Target: a change in volume per atom of 1.68 %, within 0.30 %, among 11 arsenic-doped crystals. Each candidate is calculated in turn using r2SCAN+D3(BJ)-ATM in the unnamed code. The table sets out the distance to the site's neighbours of every candidate, as known from earlier calculations.

<table>
<tr><th>candidate</th><th>crystal structure</th><th>defect</th><th>mean distance to neighbours (Å)</th></tr>
<tr><td>ZrHf2S6</td><td>P-3m1</td><td>As-doped, cell of 36 atoms</td><td>2.698</td></tr>
<tr><td>HgTe</td><td>zinc blende</td><td>As-doped, cell of 32 atoms</td><td>2.564</td></tr>
<tr><td>ZnCdSe2</td><td>P3m1</td><td>As-doped, cell of 36 atoms</td><td>2.449</td></tr>
<tr><td>CuPN2</td><td>I-42d</td><td>As-doped, cell of 40 atoms</td><td>1.785</td></tr>
<tr><td>Mg3Nb6O11</td><td>P-3m1</td><td>As-doped, cell of 40 atoms</td><td>2.492</td></tr>
<tr><td>ZrSn2SeS5</td><td>P3m1</td><td>As-doped, cell of 36 atoms</td><td>2.712</td></tr>
<tr><td>W2SeS3</td><td>P3m1</td><td>As-doped, cell of 24 atoms</td><td>2.533</td></tr>
<tr><td>Sc4C3</td><td>I-43d</td><td>As-doped, cell of 28 atoms</td><td>2.513</td></tr>
<tr><td>Bi2TeI</td><td>R-3m</td><td>As-doped, cell of 32 atoms</td><td>2.834</td></tr>
<tr><td>TiO2</td><td>Pnma</td><td>As-doped, cell of 24 atoms</td><td>2.483</td></tr>
<tr><td>MoSe2</td><td>R3m</td><td>As-doped, −0.75% biaxial strain in the (0001) plane, cell of 36 atoms</td><td>2.522</td></tr>
</table>

For arsenic-doped crystals, earlier data link a larger distance to the site's neighbours to a smaller change in volume per atom in most cases, and this steers the selection. The first candidate is As-doped W2SeS3, with a change in volume per atom of −0.09 %. As the value is below the target, As-doped ZnCdSe2 is chosen next for its smaller distance to the site's neighbours of 2.449 Å. It yields −0.29 %. The rule of thumb fails for As-doped ZnCdSe2, whose result lies further from the target. The distance to the site's neighbours is not the only factor. The search goes on. As the value is below the target, As-doped CuPN2 is chosen next for its smaller distance to the site's neighbours of 1.785 Å. It yields 1.48 %. That matches the target of 1.68 % within the tolerance, so this is the crystal looked for, found after three runs.